Question for this entry: at which biaxial strain in the (110) plane does the effective hole mass of K2HF (P4/mmm) come to 1.165 mₑ (within 0.004 mₑ)? I answer it with PBEsol runs in the unnamed plane-wave code. For this, I am restricted to runs at 0, +1, +2 and +3 %.

Run 1 at +1 %: 1.199 mₑ. Above target. One run is not enough to choose a direction, so next is +3 %, giving 1.253 mₑ. The last two runs, joined by a straight line, point to about −0.3 %. The closest I can take is 0 %, which gives 1.168 mₑ. This is within tolerance, so the search ends after three runs.